For Nb2O5 (C2/m), the mean nearest-neighbour distance should reach 1.8579 Å, within 0.0006 Å. The strain along [001] under uniaxial stress needed is found with r2SCAN in the unnamed plane-wave code. The choice is limited to -3, -2, -1 and 0 %, since runs are possible only there.

Starting at -3 %, the value is 1.8671 Å. At the first setting, which lies at one end of those available, the value is too high. It follows that the next candidate is -2 %. This run gives 1.8623 Å. The last two runs, joined by a straight line, point to about -1.1 %. At -1 %, the nearest available setting, the value is 1.8582 Å. The search therefore ends, since the result is within the tolerance.

The following table gives every run in the sequence in which it was carried out.

| strain (%) | mean nearest-neighbour distance (Å) |
|---|---|
| -3 | 1.8671 |
| -2 | 1.8623 |
| -1 | 1.8582 |